Choosing the biaxial strain in the (001) plane that gives Si3GeC2 (Cm) a wanted density

The question is at which biaxial strain in the (001) plane the density of Si3GeC2 (Cm) reaches 3.76 g/cm³, within 0.01 g/cm³. Calculations with PET-MAD-S 1.6 in UPET 0.3.1 answer it. Runs can be carried out at -0.75, 0, +0.75 and +1.5 % and at no other settings.

We begin with a run at 0 %. This gives 3.80 g/cm³.

The current value is too high. From physics, stretching a crystal usually lowers its density. The search therefore moves to +0.75 %. This run gives 3.76 g/cm³. That meets the target of 3.76 g/cm³. No further runs are needed.